The question here is which of 12 crystals that contain chromium has a maximum atomic spin moment of 2.28 μB, to within 0.04 μB. I calculated the maximum atomic spin moment of the candidates one after another with PBE, using Quantum ESPRESSO.

Earlier calculations provide the volume per atom for each of the candidates. These values are collected in the table below.

| candidate | volume per atom (Å³) |
|---|---|
| CrMoC2 (P4/mmm) | 9.7 |
| Mn3CrO8 (C2/m) | 9.4 |
| Cs2CrAgCl6 (P-3m1) | 31.3 |
| LiCrF4 (I4_1/amd) | 11.2 |
| NbCrO4 (I-4m2) | 12.2 |
| Cr2NiO4 (spinel) | 10.4 |
| Zr2CrN3 (I4/mmm) | 11.4 |
| ScCrO3 (R3c) | 10.8 |
| Ba2MnCrO6 (P4/mmm) | 12.4 |
| Cr4FeCoB4 (P4/m) | 8.8 |
| Cs2NaCrF6 (Fm-3m) | 17.3 |
| Rb2KCrF6 (Fm-3m) | 18.0 |

I chose candidates using a trend seen in earlier results for crystals that contain chromium: those with a larger volume per atom mostly also have a larger maximum atomic spin moment.

My first calculation was for CrMoC2, giving 1.74 μB.

With the result too low, I selected Rb2KCrF6, which has a larger volume per atom of 18.0 Å³. It yielded 2.39 μB.

A linear estimate from the last two results places the target near a volume per atom of 16.6 Å³. The nearest remaining candidate is Cs2NaCrF6, with 17.3 Å³, which gave 2.40 μB.

With Cs2NaCrF6, the value went the wrong way, despite the rule of thumb. I conclude that the volume per atom is not all that counts, and I continued with the remaining candidates. With the result too high, I selected Ba2MnCrO6, which has a smaller volume per atom of 12.4 Å³. It yielded 2.73 μB.

The calculation for Ba2MnCrO6 departs from the rule of thumb, moving away from the target. Other factors besides the volume per atom evidently play a role. I proceeded with the search. Since the result is above the target, the next candidate was Cr2NiO4, with a smaller volume per atom of 10.4 Å³. This gave 2.31 μB.

This matches the target of 2.28 μB within the tolerance, so the search ended here after five runs.